We want to find the strain along [0001] under uniaxial stress at which the volume per atom of Cd3Te2Se (P3m1) reaches 32.99 Å³, within 0.02 Å³. We answer this with calculations using r2SCAN in VASP 6.6.1. Only the following settings are possible for the runs: -1, 0, +1 and +2 %.

We begin with a run at 0 %. It gives 33.10 Å³. The value so far is too high. We know that stretching a crystal usually gives it more volume. So the next run used -1 %. It gave 32.98 Å³. That is close enough to the target of 32.99 Å³. The search stops here. Between the runs, interpolation gives about -0.92 % for exactly 32.99 Å³.